### Effective hole mass of crystals that contain gallium: search for a target value

The task is to find which of 12 crystals that contain gallium has an effective hole mass of 1.14 mₑ, within 0.06 mₑ. The effective hole mass is calculated for one candidate at a time with PBEsol in VASP. Values of minimum direct gap for each candidate, from earlier calculations, are listed below.

```
candidate    structure  minimum direct gap (eV)
YScGaN3           Cmmm                    0.497
AlGaAsP           Pmm2                    1.331
NaGaHg2Se3S         Cm                    0.358
Y2AlGaN4            Cm                    1.373
NaGaSe2         I4/mcm                    1.663
Ga3AlAs4         I-42m                    0.777
Sc4GaIn3N8          Pm                    1.220
AlGa5As4P2          R3                    0.820
NbGaO4            Cmmm                    1.570
GaBiO3            Imma                    1.795
ScAlGa2Se6          R3                    0.835
AlGaSbN3            Cc                    1.756
```

In earlier results for crystals that contain gallium, minimum direct gap and effective hole mass mostly increase together. Candidates are chosen accordingly.

1. For AlGa5As4P2, the first candidate, the calculated effective hole mass is 0.18 mₑ.
2. Since the value is below the target, AlGaAsP is chosen next for its larger minimum direct gap of 1.331 eV. It yields 0.21 mₑ.
3. Too low. Moving to a larger minimum direct gap, the next run is GaBiO3 (minimum direct gap 1.795 eV), with a result of 1.17 mₑ.

This crystal is the one sought, and the search ends.